**Finding the biaxial strain in the (001) plane that gives ZnHgI4 (P-4m2) a chosen volume per atom**

This section searches for the biaxial strain in the (001) plane that brings the volume per atom of ZnHgI4 (P-4m2) to 37.02 Å³, to within 0.07 Å³, using PBE+D3(BJ) calculations in VASP 6.6.1. The choice is limited to -2.4, -1.2, 0, +1.2 and +2.4 %, since these are the only settings at which runs can be made.

The search starts at 0 %, with a result of 37.79 Å³. Here the value is too high, and stretching a crystal usually gives it more volume. This points to -1.2 % as the next setting, which yields 37.43 Å³. Drawing a straight line through the two latest points puts the target at roughly -2.6 %. At -2.4 %, the nearest available setting, the result is 37.01 Å³. The target, 37.02 Å³, is reached within the tolerance, so the search ends.